The target is a density of 6.218 g/cm³ (within 0.010 g/cm³) for Ti3Al2Mo3C4 (P3m1). Calculations with PBEsol in VASP 6.6.1 locate the required pressure. Runs are available at 0, 2.5, 5, 7.5 and 10 GPa and at no intermediate values.

Initially, at 10 GPa, the value is 6.355 g/cm³.

The value so far is too high. Since pressure raises the density, the next run uses 5 GPa and gives 6.222 g/cm³.

This lies within the tolerance of the target, so the search ends after two runs.